We look for the share of Te replaced by Se that brings the volume per atom of Zn4Cd2Te3S3 (Cm) to 23.91 Å³, with a tolerance of 0.10 Å³. Each run uses r2SCAN in the unnamed plane-wave code. You can run the calculation only at 0, 33.3, 66.7 and 100 %.

The first run, at 100 %, gives 22.97 Å³.
The first value is too low, and the setting behind it already lies at the edge of the range. The remaining candidates all lie on one side, and 33.3 % comes next. It yields 24.86 Å³.
From a linear estimate, the target lies at about 67 %. You run the nearest setting, 66.7 %, which gives 23.87 Å³.
With this result the search is complete.

The table below lists every run described above, in the order in which they were made.

| share replaced (%) | volume per atom (Å³) |
|---|---|
| 100 | 22.97 |
| 33.3 | 24.86 |
| 66.7 | 23.87 |